Finding the pressure that gives CaMg2Bi2 (P-3m1) the wanted Poisson's ratio

I am looking for the pressure at which the Poisson's ratio of CaMg2Bi2 (P-3m1) comes to 0.2386 (within 0.0030), using PET-OMAD-S in UPET. I can only run calculations at the following settings: 0, 1, 2 and 4 GPa.

I started at 2 GPa, which gives 0.2549. The result lies above the target. To find out which way to go, I added a run at 4 GPa, with a result of 0.2781. Fitting a line to the last two runs puts the target at about 0.6 GPa, so I went to 1 GPa as the nearest setting. It gives 0.2379. This meets the target within the tolerance, so I concluded the search after three runs.